Finding the strain along [100] under uniaxial stress that gives Bi2SeO2 (I4/mmm) a chosen volume per atom

We want to know at which strain along [100] under uniaxial stress the volume per atom of Bi2SeO2 (I4/mmm) reaches 19.43 Å³, within 0.01 Å³. We answer this with LAK calculations in VASP. Runs are available at -1.5, -0.75, 0, +0.75 and +1.5 % and at no other settings.

The search opens with a run at 0 %, which gives 19.55 Å³. The value obtained so far is too high. Since stretching a crystal usually gives it more volume, the next run uses −0.75 %, which gives 19.49 Å³.

Fitting a straight line through the last two runs, we expect the target near −1.50 %. The closest setting available is −1.5 %, and there the result is 19.43 Å³. That is within the tolerance, and the search stops here, after three runs in total.